Target for Mg2C3 (Pnnm): an onset of strong absorption of 3.37 eV, within 0.01 eV. I vary the pressure and calculate each setting with r2SCAN+rVV10 in VASP 6.6.1. My calculations are restricted to 0, 3, 6 and 12 GPa, so the answer has to come from those runs.

Starting point: 0 GPa, giving 3.26 eV. With the first run at an end of the range and its value too low, only settings on one side remain. I tried 3 GPa and got 3.30 eV.

Taking the last two points as a straight line puts the target at roughly 8.3 GPa, so I go to 6 GPa, the nearest setting. It gives 3.32 eV. A straight line through the last two runs reaches the target at about 13.5 GPa. The nearest available setting is 12 GPa, which gives 3.37 eV. The result matches the target of 3.37 eV closely enough, so I end the search.

The table below gives every run in the order it was made.

```json
[
  {"pressure (GPa)": 0, "onset of absorption above 10 per μm (eV)": 3.26},
  {"pressure (GPa)": 3, "onset of absorption above 10 per μm (eV)": 3.30},
  {"pressure (GPa)": 6, "onset of absorption above 10 per μm (eV)": 3.32},
  {"pressure (GPa)": 12, "onset of absorption above 10 per μm (eV)": 3.37}
]
```